## Finding the pressure at which Na6CS (Pmmm) reaches a set lattice parameter b

Using PBEsol in SIESTA, runs at several settings of pressure are made until the lattice parameter b of Na6CS (Pmmm) lies within 0.0100 Å of 5.1045 Å. Only the following settings are available: 0, 1.5, 3 and 4.5 GPa.

Starting at 3 GPa, the result is 5.0166 Å.
Here the value is too low. It is known that pressure usually shortens the lattice parameters, so 1.5 GPa is chosen next. The run gives 5.1015 Å.
Here the result meets the target of 5.1045 Å within the tolerance, and the search is finished.